For GaInAsN (P3m1), I want to know at which strain along [1-100] under uniaxial stress the Fermi velocity equals 4.121 ×10⁵ m/s to within 0.030 ×10⁵ m/s. I run GPAW 26.7.0 with PBE at a series of settings to find out. The starting point was a set of structures relaxed earlier with PBEsol. I have set up calculations at 0, +1.2, +2.4 and +3.6 % only. Settings between these values are not possible.

I started at 0 %, which gives 4.458 ×10⁵ m/s. Since the first value, taken at one end of the available settings, was too high, the remaining candidates all lie on a single side. Next comes +1.2 %, and it gives 4.141 ×10⁵ m/s. That is close enough to the target of 4.121 ×10⁵ m/s, and the search ends here.